## Locating a target maximum atomic spin moment among crystals of two elements

Which of 10 crystals of two elements has a maximum atomic spin moment of 0.880 μB, within 0.100 μB? The maximum atomic spin moment is calculated with HSEsol in the unnamed code for one candidate at a time. Earlier calculations give the density of states near the Fermi level of each candidate, as listed below.

| candidate | structure | DOS within 0.2 eV of the Fermi level (states/eV per atom) |
|---|---|---|
| CoW | CsCl type | 0.43 |
| Fe3Pt | Cu3Au type | 0.68 |
| VCo | CsCl type | 0.25 |
| MnCo | CsCl type | 0.86 |
| VO2 | rutile | 0.03 |
| CoSi | CsCl type | 0.09 |
| ZrCo | CsCl type | 0.37 |
| Co3Pt | Cu3Au type | 0.32 |
| CoW | R-3m | 0.55 |
| CrS | NiAs type | 0.26 |

For crystals of two elements, previous results indicate that the maximum atomic spin moment is mostly larger where the density of states near the Fermi level is higher. The search uses this to select candidates.

For CoSi, the first candidate, the calculated maximum atomic spin moment is 1.064 μB.

The result is too high. The next candidate therefore has a lower density of states near the Fermi level: VO2, at 0.03 states/eV per atom, which gives 0.884 μB.

The value matches 0.880 μB within the tolerance, so this is the crystal sought.